So, for MgO2 (Pa-3), we're looking for the biaxial strain in the (001) plane where the volume per atom comes out at 9.8 Å³, within 0.1 Å³. Each run is a GAM calculation in VASP. Our options for the calculation are -4.5, -3, -1.5 and 0 %. Any answer has to be one of these.

First we try -1.5 %, which gives 9.6 Å³.

We are too low at this point. The physics helps here: stretching a crystal usually gives it more volume. So we move to 0 %, and that gives 9.8 Å³.

So we are within the tolerance of the target and can stop here.